The question is this. At what biaxial strain in the (0001) plane does the density of LaLuO3 (P3m1) reach 8.03 g/cm³, within 0.01 g/cm³? We answer it with PW91 calculations in GPAW. The available settings are -0.75, 0, +0.75 and +1.5 %. No others can be run.

The first run is at 0 %. It gives 8.08 g/cm³. The current value is too high. It is known that stretching a crystal usually lowers its density. This points towards +1.5 %, which gives 7.98 g/cm³.

A straight line through the last two runs reaches the target at about +0.75 %. The nearest setting available is +0.75 %. It gives 8.03 g/cm³. The target is met, so the search finishes.